The question for ZnCd3Se3S (Cm) is at which biaxial strain in the (001) plane its mean nearest-neighbour distance reaches 2.5409 Å, within 0.0010 Å. We answer it with Stillinger-Weber calculations in LAMMPS 22 Jul 2025. The choice is restricted to the settings we can actually run, which are 0, +1, +2 and +3 %.

The first run, at 0 %, gives 2.5145 Å. So far the result is too low. We know that stretching a crystal usually moves its atoms apart, so that points to +2 % as the next setting. It gives 2.5317 Å. The straight line through the two most recent runs hits the target around +3.1 %. At +3 %, the nearest available setting, we get 2.5407 Å. That result is within the tolerance, which wraps up the search after three runs.